**Search over biaxial strain in the plane normal to [001] for a chosen volume per atom of GaAs (zinc blende)**

The volume per atom of GaAs (zinc blende) depends on the biaxial strain in the plane normal to [001]. The aim is a value of 22.82 Å³, within 0.05 Å³. The runs use r2SCAN in the unnamed plane-wave code. Calculations are available only at -2.92, -2.23, -0.84, 0, +0.44, +0.99 and +2.5 %.

Run 1 is at 0 % and gives 22.73 Å³. A result that is too low calls for a change of setting. The change is chosen because stretching a crystal usually gives it more volume. +0.44 % is taken next. It yields 22.85 Å³. This value is close enough to the target. The search is complete. An exact value of 22.82 Å³ corresponds to about +0.330 %, by interpolation between the runs.